Searching among crystals of space group P3m1 for a given density

Among 13 crystals of space group P3m1, which one has a density equal to 5.49 g/cm³, to within 0.30 g/cm³? We answer this by calculating the density of candidates in turn, using r2SCAN+D3(BJ) in VASP 6.6.1.

The known mean atomic masses of the candidates are these.

```json
[
  {"candidate": "Ga2As3P4N3", "mean atomic mass (u)": 44.2},
  {"candidate": "Sn3Se4S2", "mean atomic mass (u)": 81.8},
  {"candidate": "Pt4Te5S3", "mean atomic mass (u)": 126.2},
  {"candidate": "Zn3In2S6", "mean atomic mass (u)": 56.2},
  {"candidate": "PtTeS", "mean atomic mass (u)": 118.2},
  {"candidate": "AlGaIn2Sb4", "mean atomic mass (u)": 101.7},
  {"candidate": "In2As3P4N3", "mean atomic mass (u)": 51.7},
  {"candidate": "W2Mo2Se7S", "mean atomic mass (u)": 95.4},
  {"candidate": "AlGaInAs3", "mean atomic mass (u)": 72.7},
  {"candidate": "W2TeSe3", "mean atomic mass (u)": 122.0},
  {"candidate": "AlH2N", "mean atomic mass (u)": 10.8},
  {"candidate": "Al3SbAs2", "mean atomic mass (u)": 58.8},
  {"candidate": "Al2As3P4N3", "mean atomic mass (u)": 37.1}
]
```

Earlier results for crystals of space group P3m1 show that those with a higher mean atomic mass mostly have a higher density. We use this to guide the choice.

The search opens with W2TeSe3, which gives 9.35 g/cm³. Too high, so a lower mean atomic mass is wanted. We take AlGaInAs3 (72.7 u), which yields 4.97 g/cm³. The straight line through the last pair of results reaches the target at a mean atomic mass of about 78.6 u. We therefore take Sn3Se4S2, whose mean atomic mass is 81.8 u, and find 5.40 g/cm³. So this is the crystal we were seeking, and no further candidates need be examined.